We look among 10 crystals that contain oxygen for one with a Fermi velocity of 2.41 ×10⁵ m/s, within 0.20 ×10⁵ m/s. Each candidate is calculated separately with WC in GPAW. The structures used here were not relaxed with the same method: they had been relaxed with PBEsol beforehand. The table lists the mean atomic mass of the candidates, which is known in advance.

| candidate | mean atomic mass (u) |
|---|---|
| CoPdSeO (R3m) | 65.08 |
| VAuSeO (Pmm2) | 85.72 |
| LaScCO (R3m) | 52.97 |
| InHgO2 (R-3m) | 86.85 |
| LiNiO2 (R-3m) | 24.41 |
| InHgO (P4/mmm) | 110.47 |
| NaInO (P4/mmm) | 51.27 |
| InAuO (P4/mmm) | 109.26 |
| TiSnO (P3m1) | 60.86 |
| VAgSeO (Pmm2) | 63.45 |

In earlier work on crystals that contain oxygen, crystals with a higher mean atomic mass mostly had a higher Fermi velocity. We rely on this trend, within crystals that contain oxygen, to pick the next candidate.

The first candidate is InAuO, and its Fermi velocity comes out as 6.14 ×10⁵ m/s. The value exceeds the target. Next is LaScCO, with a lower mean atomic mass, namely 52.97 u. The calculation gives 2.35 ×10⁵ m/s. This is the crystal that meets the target of 2.41 ×10⁵ m/s, so the search is complete.